To find the pressure that brings the lattice parameter b of InAg5Sn2 (Pmm2) to 6.331 Å (within 0.008 Å), I ran a series of PBE calculations with VASP 6.6.1. You can't pick an arbitrary value here. Runs are possible only at 0, 1, 2 and 4 GPa.

At 2 GPa the result is 6.293 Å. At this point the result is too low. The physics helps here: pressure usually shortens the lattice parameters. So 0 GPa is the sensible next step, and it returns 6.384 Å. A straight line through the last two runs reaches the target at about 1.2 GPa. The nearest available setting is 1 GPa, which gives 6.335 Å. The run at 1 GPa gives 6.335 Å, which meets the target of 6.331 Å. In all, that was three runs.